Using the unnamed code with rVV10, we search for the biaxial strain in the (010) plane at which SnO (Pmn2_1) has a minimum direct gap of 2.00 eV, to within 0.01 eV. Runs can be done at -2.4, -1.2, 0, +1.2 and +2.4 %, but not at any setting in between or beyond.

A first calculation at +1.2 % yields 2.14 eV.

We are above the target, and with only one run we cannot say which way to go. Trying 0 % gives 2.07 eV.

Drawing a straight line through the last two points puts the target near -1.2 %, so we run at -1.2 %, the closest setting available, and get 2.00 eV.

That is close enough to the target of 2.00 eV, so the search ends after three runs.

Here is the full list of runs, kept in the order in which we made them.

```
strain (%)  minimum direct gap (eV)
1.2                            2.14
0                              2.07
-1.2                           2.00
```